The question is which strain along [0001] under uniaxial stress gives Al3Pt2 (P-3m1) a product of resistivity and mean free path of 17.35 ×10⁻¹⁶ Ω m², with a tolerance of 0.01 ×10⁻¹⁶ Ω m². PBEsol calculations in the unnamed code settle it. The choice is limited to -0.5, 0, +0.5 and +1 %, since calculations are possible at these settings and at no others.

First, 0 %: the run gives 17.17 ×10⁻¹⁶ Ω m². Too low, but the direction is not yet clear from a single run. A second run at +1 % gives 17.35 ×10⁻¹⁶ Ω m². This is within the tolerance. The search is complete after two runs.